Which of 10 crystals that contain aluminium has a heat capacity at 300 K of 23.13 J/(K·mol of atoms), within 0.20 J/(K·mol of atoms)? The heat capacity at 300 K is calculated with PET-OMAD-S in UPET 0.3.1, one candidate at a time.

We already know the mean atomic mass of all candidates:

<table>
<tr><th>candidate</th><th>structure</th><th>mean atomic mass (u)</th></tr>
<tr><td>Al2InAs3</td><td>Imm2</td><td>66</td></tr>
<tr><td>AlCoCu2</td><td>P4/mmm</td><td>53</td></tr>
<tr><td>AlGaO3</td><td>R3c</td><td>29</td></tr>
<tr><td>Al3Ni5</td><td>Cmmm</td><td>47</td></tr>
<tr><td>Al2InAsP2</td><td>P3m1</td><td>51</td></tr>
<tr><td>AlGa2InP4</td><td>P-4m2</td><td>51</td></tr>
<tr><td>NbAlO4</td><td>P2/c</td><td>31</td></tr>
<tr><td>AlN</td><td>wurtzite</td><td>20</td></tr>
<tr><td>Sc3AlN4</td><td>Imm2</td><td>27</td></tr>
<tr><td>Al3PN2</td><td>P3m1</td><td>23</td></tr>
</table>

Earlier calculations on crystals that contain aluminium show that the heat capacity at 300 K mostly increases with the mean atomic mass. This rule, which we apply only to crystals that contain aluminium, guides the choice.

For the first candidate, Al2InAsP2, we obtain a heat capacity at 300 K of 21.98 J/(K·mol of atoms). This is too low, so we turn to a crystal with a higher mean atomic mass: AlCoCu2, with 53 u. It gives 23.15 J/(K·mol of atoms). This is the crystal we were looking for, so the search ends after two runs.